We determine, with PET-MAD-S 1.6 in UPET, the biaxial strain in the (0001) plane at which V2CoNiSi8 (R3m) attains a density of 4.52 g/cm³ to within 0.01 g/cm³. The accessible settings are restricted to -1, 0, +1 and +2 %.

A first calculation at +1 % yields 4.38 g/cm³. The result so far is too low. Given that stretching a crystal usually lowers its density, 0 % is run next and yields 4.45 g/cm³. The last two results, joined by a straight line, meet the target near -1.0 %. At -1 %, the closest available setting, the value is 4.52 g/cm³. With this result within tolerance, the search for 4.52 g/cm³ ends.